To find the share of Si replaced by Ge that brings the lattice parameter a of TiPtSi2 (Pmn2_1) to 3.5677 Å within 0.0010 Å, a series of PBE calculations was run in VASP 6.6.1. Calculations are, however, available only at 0, 6.25, 12.5 and 25 %, so the answer must be drawn from these settings alone.

At 6.25 %, the calculation yields 3.5736 Å. To learn how the value responds, a second calculation is carried out at 25 %, the first having come out too high. It yields 3.5948 Å. A linear estimate from the last two points places the target near 1.0 %, so the next run is at 0 %, the closest setting available. It gives 3.5676 Å. With 3.5676 Å at 0 %, the target of 3.5677 Å is met, after three runs.